The task was to find which of 15 crystals that contain zinc had a minimum direct gap of 1.63 eV, within 0.09 eV. The minimum direct gap was calculated with r2SCAN in the unnamed code for one candidate at a time. The mean atomic mass of each candidate was already known and is listed below.

| candidate | mean atomic mass (u) |
|---|---|
| Zn2Pb3Te4Se (C2/m) | 134.2 |
| Mg2ZnSe2S (I-4m2) | 50.7 |
| Zn2Cd3Te5 (R3m) | 110.6 |
| Zn6TeSe5 (P3m1) | 76.2 |
| MgZn4CdO6 (Cm) | 41.2 |
| ScZnGaO4 (R3m) | 34.9 |
| Zn2GaNO2 (Cmc2_1) | 41.1 |
| ZnCd3Te4 (P3m1) | 114.1 |
| Zn2GaAgSe4 (I-42m) | 78.0 |
| ZnAg2GeSe2S2 (Fmm2) | 72.0 |
| ZnAu2SiSe2S2 (C2) | 88.7 |
| Zn5Te3S2 (R3m) | 77.4 |
| ZnSiAs2 (I-42d) | 60.8 |
| ZnCu2SiSe2S2 (C2) | 55.3 |
| ZnCdSb2O7 (Imma) | 48.5 |

Among crystals that contain zinc, earlier results indicated that the minimum direct gap was mostly smaller where the mean atomic mass was higher. The search was guided by this.

The calculation for the first candidate, MgZn4CdO6, gave 1.24 eV. The result was below the target, and we moved to a lower mean atomic mass with ScZnGaO4 (34.9 u), which gave 2.94 eV. The last two results, joined by a straight line, suggested a mean atomic mass of about 39.8 u. The next run was therefore for Zn2GaNO2, at 41.1 u, and gave 1.57 eV. This crystal met the requirement, and no further candidates were checked.